This search looks for the biaxial strain in the (110) plane at which the mean nearest-neighbour distance of AlBP2 (P-4m2) hits 2.087 Å to within 0.001 Å, using LDA as implemented in CP2K. Only -2.25, -1.5, -0.75 and 0 % are available as settings for a run.

A first calculation at −0.75 % yields 2.091 Å. Our last value was too high, and since stretching a crystal usually moves its atoms apart, we know where to look next. The run at −2.25 % gives 2.079 Å. A straight line through the last two runs reaches the target at about −1.25 %. The nearest setting we can use is −1.5 %, and it gives 2.085 Å. We stop here with no setting that works. The results for −1.5 % and −0.75 % lie on either side of 2.087 Å, and these two settings are next to each other, so there is nothing in between to try. Neither is within the tolerance. The closest is −1.5 %, giving 2.085 Å, and a straight line between the two results crosses the target at about −1.25 %.